I want to find the thickness of a film with (001) faces at which CdO (rock salt) has a mean nearest-neighbour distance of 2.3297 Å, within 0.0005 Å. For this, I run PBEsol calculations in the unnamed code. The protocol allows runs at 4.7, 9.4, 14.1 and 18.8 Å and at no other settings.

I start at 9.4 Å. The result is 2.3364 Å. The value is too high, but I do not yet know the direction. At 4.7 Å, I obtain 2.3294 Å. This is within the tolerance, so I stop here.